# Finding the right biaxial strain in its plane for a chosen mean nearest-neighbour distance in Sc2GeTe3Se (single layer)

The aim is to find the biaxial strain in its plane that gives Sc2GeTe3Se (single layer) a mean nearest-neighbour distance of 2.785 Å, within 0.001 Å. This is worked out with a series of calculations using rev-vdW-DF2 in VASP. Results can be obtained for -0.5, 0, +0.5 and +1 % and nothing in between.

We start at -0.5 % and get 2.780 Å. With the current value too low, we can use a simple physical fact. Stretching a crystal usually moves its atoms apart. Following this, the search moves to +0.5 % and obtains 2.789 Å. On a straight line through the last two points, the target sits at about +0.06 %. The closest setting available is 0 %, with a result of 2.785 Å. This meets the target of 2.785 Å within the tolerance, so no further runs are needed. In all, the search took three runs.

All of the runs mentioned so far are collected below, in the order they were done.

```
strain (%)  mean nearest-neighbour distance (Å)
-0.5                                      2.780
0.5                                       2.789
0                                         2.785
```